Of 10 crystals of four elements, which reaches a maximum zone-centre phonon frequency without LO shift of 733.01 cm⁻¹ (tolerance 20.00 cm⁻¹)? Each candidate is calculated in turn with r2SCAN in the unnamed code.

Known in advance for all candidates: the mean atomic mass.

```
candidate	structure	mean atomic mass (u)
AlGa2SbP2	Imm2	58
Ca2TaBiO6	Pmm2	57
Ga3In2As2P3	R3m	68
SrTi2PbO6	Amm2	49
Ba2SrRuO6	R-3	56
Cs2CuAuO2	C2/m	93
La2ScInO6	R-3	53
KLaSn2O6	Pmm2	51
AgIrWMo	Pmm2	145
YAl2GaN4	Pm	34
```

The choice of candidate relies on earlier results for crystals of four elements, in which a higher mean atomic mass mostly came with a lower maximum zone-centre phonon frequency without LO shift. Starting with Ga3In2As2P3, the maximum zone-centre phonon frequency without LO shift comes out as 368.57 cm⁻¹. Being below the target, this result points to a crystal with a lower mean atomic mass. YAl2GaN4, whose mean atomic mass is 34 u, gives 753.57 cm⁻¹. A straight line through the last two results puts the target at a mean atomic mass of about 36 u. Nearest among those left: SrTi2PbO6 (49 u), giving 724.90 cm⁻¹. That matches the target within tolerance. The search ends with this crystal.